Locating the pressure that yields the required volume per atom in WO3 (ReO3 type)

At which pressure does the volume per atom of WO3 (ReO3 type) come to 13.33 Å³, within 0.04 Å³? Calculations with LDA, run in Quantum ESPRESSO 7.5, are used to find out. The settings open to calculation are limited to 0, 5, 10 and 20 GPa.

The first run, at 0 GPa, gives 13.59 Å³. At this stage the result is too high. It is known that pressure lowers the volume per atom, so the search moved to 10 GPa, which gave 13.11 Å³. A linear estimate from the last two runs puts the target at roughly 5.4 GPa. The closest setting available is 5 GPa, and it gives 13.34 Å³. This meets the target within the tolerance, so the search is complete after three runs.